At which biaxial strain in the (001) plane does the density of Sc3Al2InN6 (P4mm) reach 4.940 g/cm³, within 0.008 g/cm³? To answer this, we ran PET-MAD-S 1.6 calculations in UPET. We only have calculations at -0.8, 0, +0.8 and +1.6 %, so those are the settings to choose from.

Starting at 0 %, we get 5.046 g/cm³. The value so far is too high. Since stretching a crystal usually lowers its density, the next setting to try is +0.8 %, which gives 4.992 g/cm³.

Drawing a straight line through the last two results puts the target near +1.57 %. The nearest setting we can use is +1.6 %, with a result of 4.938 g/cm³. This lands within the tolerance around the target of 4.940 g/cm³, so no further runs are needed.